Finding the pressure that gives Mo3Ge (Pm-3n) a chosen mean nearest-neighbour distance

I want to find the pressure at which Mo3Ge (Pm-3n) has a mean nearest-neighbour distance of 2.499 Å, within 0.001 Å. For this I use LDA in CP2K 2026.2. Runs are possible at 0, 1.5, 3, 4.5 and 6 GPa, and at no other settings.

To start, I take 0 GPa and get 2.513 Å.

The value so far is too high. Since pressure usually brings the atoms closer together, I move to 3 GPa, which gives 2.504 Å.

A linear estimate based on the last two runs points to about 4.7 GPa. At 4.5 GPa, the nearest available setting, the result is 2.499 Å.

That meets the target 2.499 Å within the tolerance, and I stop.